### Screening crystals of space group I-4m2 for a target isotopically pure lattice thermal conductivity at 300 K

Which of 12 crystals of space group I-4m2 has an isotopically pure lattice thermal conductivity at 300 K of 19 W/(m K), within 2 W/(m K)? The isotopically pure lattice thermal conductivity at 300 K is calculated with PET-OMat-S+D3(BJ) in UPET, one candidate at a time.

Below, each candidate is listed with its mean atomic mass, which is known beforehand.

| candidate | mean atomic mass (u) |
|---|---|
| Al2GaN3 | 27.62 |
| Ga3As2P | 65.00 |
| Al2BAsP2 | 33.61 |
| Al3SbP2 | 44.11 |
| Mg3TeSe2 | 59.74 |
| Al2GaAsP2 | 43.43 |
| Cd3TeSe2 | 103.80 |
| Al2InAs3 | 65.59 |
| MgZn2Te2Se | 81.54 |
| NbGaO4 | 37.77 |
| Zn2HgTe2Se | 110.92 |
| Al2InAsP2 | 50.94 |

Earlier results for crystals of space group I-4m2 show that those with a higher mean atomic mass mostly have a lower isotopically pure lattice thermal conductivity at 300 K. This guides the choice.

1. First, Ga3As2P is calculated. The result is 28 W/(m K).
2. To bring the value down, we pick a crystal whose mean atomic mass is higher: Al2InAs3, at 65.59 u. The result is 20 W/(m K).

The search is therefore complete after two runs, and this crystal is the answer.